### Search for a target maximum zone-centre phonon frequency without LO shift among crystals that contain sulfur

The aim is to find, among 13 crystals that contain sulfur, one with a maximum zone-centre phonon frequency without LO shift of 272 cm⁻¹ to within 10 cm⁻¹. Candidates are calculated one after another using PET-OMAD-S in UPET. Values of the mean nearest-neighbour distance, taken from earlier calculations, are shown for every candidate in the table.

| candidate | structure | mean nearest-neighbour distance (Å) |
|---|---|---|
| GaInCu2S4 | I-4 | 2.302 |
| MgIn4CdS8 | F-43m | 2.529 |
| CdSnPbS3 | I4mm | 2.649 |
| MgPb2S3 | P-3m1 | 2.786 |
| MgBeCdS3 | P3m1 | 2.284 |
| Zn3CdTeS3 | P3m1 | 2.386 |
| Cu2HgGeTeSeS2 | Cm | 2.368 |
| MoTeS | F-43m | 2.513 |
| NaPt2S3 | R-3m | 2.441 |
| Ge6Te2Se3S | Pm | 2.675 |
| Be3Cd3Se2S4 | P3m1 | 2.257 |
| GaCuS2 | P3m1 | 2.228 |
| Zn3Pb3Se5S | P3m1 | 2.590 |

Guided by earlier results for crystals that contain sulfur, in which a larger mean nearest-neighbour distance mostly came with a lower maximum zone-centre phonon frequency without LO shift, the search picks its candidates accordingly.

First in line is CdSnPbS3. Its calculated maximum zone-centre phonon frequency without LO shift is 260 cm⁻¹. The value is below the target. Moving to a smaller mean nearest-neighbour distance, the search turns to Zn3Pb3Se5S (2.590 Å), which gives 270 cm⁻¹. Since its value falls within the tolerance, this crystal is the one sought.